Search over pressure for the mean nearest-neighbour distance of GaGeBiS4 (I-4m2)

The aim was a mean nearest-neighbour distance of 2.5622 Å for GaGeBiS4 (I-4m2), with a tolerance of 0.0005 Å, reached by varying the pressure. All runs were done in CP2K 2026.2 at the PBEsol level. Runs were available for 0, 0.5, 1 and 1.5 GPa, and only for these.

The first run, at 0.5 GPa, gave 2.5691 Å. The value so far was too high. Because pressure usually brings the atoms closer together, the next run used 1.5 GPa, which gave 2.5622 Å. With this the target of 2.5622 Å was met within the tolerance, and the search stopped.